To find which of 16 crystals of 5 elements reaches a band gap of 1.753 eV within 0.090 eV, the band gap is calculated for one candidate after another with AM05 in SIESTA.

Each candidate's mean atomic mass is available in advance, as listed here.

```
candidate,structure,mean atomic mass (u)
KLaZrTiO6,I-4,41.31
SrMgHfTiO6,F-43m,43.43
AlGaIn2Te2Se2,C2,92.44
TaNb2SbC2S2,Pmm2,72.08
KNa2Ti2AgO6,C2,32.06
Hg3Pb3TeSe2S3,P31m,133.76
Y4Al2Si4SnPb,P-1,70.65
ZrHfTiSiSe8,I-4,81.45
Sr2ZrSnS2O4,I4/m,51.33
ZrHfTi2Nb2N6,P3m1,52.94
Rb2KTaNb2O9,P3m1,48.05
ZnHg3TeSe2S,Pm,123.09
ZrHfSiGeO8,Pmmm,41.54
CuAg2TeS3Cl,Cm,67.31
ScAlGa3InN6,Cm,40.00
ZrHfTiSiS8,I-4,50.18
```

Earlier results for crystals of 5 elements show that those with a higher mean atomic mass mostly have a smaller band gap. This guides the choice.

Starting with Y4Al2Si4SnPb gives a band gap of 0.000 eV. The result falls short of the target. Next is a crystal with a lower mean atomic mass, KNa2Ti2AgO6 (32.06 u), which gives 1.962 eV. The straight line through the last two results reaches the target at a mean atomic mass of about 36.17 u, and ScAlGa3InN6 (40.00 u) is closest among those left. It gives 1.730 eV. This crystal meets the criterion, so no further candidates are checked.